The aim was to find the biaxial strain in the (001) plane that brings the volume per atom of La2Ti2O7 (Cmc2_1) to 13.09 Å³, within 0.02 Å³. I calculated it with r2SCAN in the unnamed plane-wave code. Calculations are possible at 0, +1, +2 and +3 % only, and at no other setting.

At 0 %, the first run gives 12.69 Å³. The current value is too low. From physics, stretching a crystal usually gives it more volume. The next setting is therefore +2 %, and there the value is 12.95 Å³. A straight line through the last two runs reaches the target at about +3.1 %. The nearest setting available is +3 %, which gives 13.10 Å³. The result meets the target of 13.09 Å³ within the tolerance, so the search ends after three runs.